The question was which of 11 crystals of space group Cmc2_1 has a band gap of 3.316 eV, within 0.100 eV. The band gap was calculated with r2SCAN+D3(BJ) in the unnamed plane-wave code, for one candidate at a time. The volume per atom of each candidate is known from earlier calculations and is listed below.

| candidate | volume per atom (Å³) |
|---|---|
| B3Sb2P | 15.4 |
| AsNF2 | 14.9 |
| AlGa2N3 | 10.9 |
| Ag2SnSeS2 | 25.1 |
| In2Te3 | 34.0 |
| K2Se3 | 29.8 |
| PNF2 | 13.4 |
| In2S3 | 23.8 |
| In2Se3 | 27.3 |
| GaInO3 | 12.3 |
| In2O3 | 12.3 |

Among crystals of space group Cmc2_1, earlier results indicate that the band gap is mostly smaller where the volume per atom is larger. This served as a guide in the search.

The first candidate taken was In2Se3, and its band gap came out as 1.020 eV. To bring the result up, B3Sb2P was taken next, as its volume per atom of 15.4 Å³ is smaller. It gave 1.110 eV. Too low, so the search moved to a smaller volume per atom, choosing GaInO3 at 12.3 Å³. It gave 2.248 eV. Too low a result was obtained, and the next candidate, AlGa2N3, was picked for its smaller volume per atom of 10.9 Å³. Its result is 3.263 eV. This crystal is therefore the one that was looked for, and the search was ended there.